The aim of this part is to find the biaxial strain in the (010) plane at which the mean nearest-neighbour distance of GaB3P2N2 (Imm2) reaches 1.7026 Å, to within 0.0010 Å, using PBE+D3(BJ) calculations in the unnamed plane-wave code. Only the settings -0.8, 0, +0.8 and +1.6 % were available for the runs.

I started with a run at 0 %, which gives 1.7051 Å. It is known that stretching a crystal usually moves its atoms apart. As the current value was too high, this pointed towards -0.8 %, and that run returned 1.6998 Å. Neither -0.8 % nor 0 % meets the tolerance, although the target of 1.7026 Å lies between their results and the two settings are neighbours. The closest result is 1.7051 Å, from 0 %. Drawing a straight line between both results gives about -0.38 % for the target.